Target: a mean nearest-neighbour distance of 2.6212 Å for CrGeTe3 (single layer), give or take 0.0010 Å. The setting to find is the biaxial strain in its plane. Calculations are done with MACE-MPA-0+D3(BJ) in MACE 0.3.16. The available settings are 0, +0.8, +1.6 and +3.2 %. There are no runs at any other setting.

The first calculation, at 0 %, yields 2.5974 Å.

Current value: too low. The physics says that stretching a crystal usually moves its atoms apart, so the next setting is +0.8 %, and it yields 2.6032 Å.

A linear estimate from the last two runs gives about +3.28 %. The closest available setting is +3.2 %, and it gives 2.6217 Å.

This lies within the tolerance of the target, and the search is done.

Written out in one place, the runs above in the order they were made:

```
strain (%)	mean nearest-neighbour distance (Å)
0	2.5974
0.8	2.6032
3.2	2.6217
```